## HfO2 (P4_2/nmc): strain normal to the plane against biaxial strain in the (100) plane

Aim: find the biaxial strain in the (100) plane at which HfO2 (P4_2/nmc) has a strain normal to the plane of −1.80 % (tolerance 0.20 %). Method: PBEsol, run in the unnamed code. We are restricted to -2.4, -1.2, +1.2 and +2.4 %. Any other setting cannot be run.

Run 1, at −2.4 %, gives 2.00 %. As the value is too high and a crystal that is stretched in a plane usually gets thinner across it, the search moves to −1.2 %. This gives 0.98 %. From a linear estimate the target lies at about +2.1 %. The run at +2.4 %, as near as is available, gives −1.88 %. This is close enough to −1.80 %, so the search ends here, after three runs.